### Search for the biaxial strain in the (0001) plane that gives Fe3SiSn (R3m) a target density

At which biaxial strain in the (0001) plane does Fe3SiSn (R3m) have a density of 7.266 g/cm³? A deviation of up to 0.020 g/cm³ is accepted. The search uses PET-OMat-S calculations run in UPET 0.3.1. No runs can be made at settings other than -1, 0, +1 and +2 %.

The search starts at +1 %. The result is 7.167 g/cm³. The current value is too low. It is known that stretching a crystal usually lowers its density. The next setting is chosen on that basis. The run uses 0 %. It gives 7.271 g/cm³.

The tolerance is met. The search concludes with two runs in total. Interpolating between the runs gives about +0.05 % for exactly 7.266 g/cm³.